**Tuning the volume per atom of HfTi4Se10 (P-3m1) by biaxial strain in the (0001) plane**

The question here is the biaxial strain in the (0001) plane at which the volume per atom of HfTi4Se10 (P-3m1) comes to 20.41 Å³, within 0.08 Å³. It is answered by calculations with PBE+D3(BJ) in GPAW. Calculations can be done at -2.4, -1.2, 0, +1.2 and +2.4 % and at no other setting.

Starting at 0 %, the result is 21.19 Å³. It is known that stretching a crystal usually gives it more volume. With the current value too high, the search continues at -2.4 %, which yields 20.41 Å³. This agrees with 20.41 Å³ to within the tolerance, and the search is complete.